Take ZrRu (CsCl type). We change its pressure until the density is 9.68 g/cm³, within 0.02 g/cm³. The calculations are PBEsol, done in VASP 6.6.1. Nothing between the listed points is computed. The available settings are 0, 2, 4, 6 and 8 GPa.

We start at 0 GPa. The result is 9.46 g/cm³. Right now we are too low. From physics, pressure raises the density. So the next run should use 4 GPa. That run gives 9.64 g/cm³. We moved toward the target but stopped short. The next run is at 6 GPa, further on. That gives 9.73 g/cm³. So no available setting meets the target of 9.68 g/cm³. The neighbours 4 GPa and 6 GPa bracket it. Both results miss the tolerance. The nearer one is 4 GPa, giving 9.64 g/cm³. A linear estimate puts the target at about 4.9 GPa.

The table below lists every run described so far. They appear in the order in which they were done.

```
pressure (GPa)  density (g/cm³)
0                          9.46
4                          9.64
6                          9.73
```